### SiO2 (rutile): finding the thickness of a film with (100) faces that gives a chosen electron affinity

Using PBE0@PBE in GPAW 26.7.0, I searched for the thickness of a film with (100) faces that brings the electron affinity of SiO2 (rutile) to 3.05 eV, within 0.01 eV. The structures used here had already been relaxed with PBE. The available settings are 4.2, 8.5, 12.7 and 16.9 Å. No runs are possible between or beyond these values.

My first run was at 12.7 Å. It gave 3.07 eV. The result lies above the target, but one run says nothing about the direction, so I added a run at 16.9 Å. That gave 3.04 eV. Since this lies within the tolerance, no further runs were needed. The search took two runs in total.